Which of 11 crystals that contain tellurium has a mean nearest-neighbour distance of 2.747 Å, within 0.020 Å? To find out, we calculate the mean nearest-neighbour distance for one candidate after another with vdW-DF-C09 in SIESTA. For guidance, the table below gives the known mean atomic mass of each candidate.

```
candidate             mean atomic mass (u)
AlInTe2 (I4/mcm)                      99.3
Ga2TeSe (R3m)                         86.5
ZnCd4Te5 (Imm2)                      115.3
Li2Te (antifluorite)                  47.2
HgCdTe2 (Cm)                         142.1
Zn3TeSe2 (I-4m2)                      80.3
GaSb3Te2Se2S2 (Cm)                    91.2
GeBiSbTe4 (I-4m2)                    130.5
Ge2TeS3 (P3m1)                        61.5
ZnCdTe2 (Cm)                         108.2
ZrSnTe4 (P-3m1)                      120.1
```

To pick candidates, we rely on what earlier results for crystals that contain tellurium show: those with a higher mean atomic mass mostly also have a larger mean nearest-neighbour distance.

1. The first candidate is AlInTe2, and its mean nearest-neighbour distance comes out as 2.848 Å.
2. Because the result is too high, we choose Zn3TeSe2 next, whose mean atomic mass of 80.3 u is lower. Its value is 2.511 Å.
3. A straight line through the last two results puts the target at a mean atomic mass of about 93.6 u. Of the remaining candidates, GaSb3Te2Se2S2 comes nearest with 91.2 u, and it gives 2.732 Å.

That matches the target of 2.747 Å closely enough, and this crystal is the one the search was after.